At which share of Cd replaced by Mg does the effective electron mass of CdSe (zinc blende) reach 0.140 mₑ, within 0.006 mₑ? r2SCAN+D3(BJ)-ATM calculations in the unnamed plane-wave code answer this. No setting other than 0, 25, 50, 75 and 100 % can be run.

A first calculation at 0 % returns 0.095 mₑ. The opening run, at an extreme setting, gave too low a value. That leaves settings on a single side. Next is 25 %, with a result of 0.137 mₑ. The value falls within the tolerance, and no further runs are needed.